Which biaxial strain in its plane gives Cr2GePbI2 (single layer) a film height of 7.895 Å? The tolerance is 0.008 Å. Runs with PET-OMat-S in UPET settle this. Runs are available only at the following settings: 0, +0.5, +1 and +1.5 %.

The search starts at 0 %. The value there is 7.944 Å. The first setting tried was the outermost one available. The value it produced was too high. Only one direction is left open. The next run uses +1 % and returns 7.835 Å. Drawing a straight line through the last two results gives about +0.45 %. The closest setting available is +0.5 %. It yields 7.892 Å. This lies within the tolerance, and the search ends.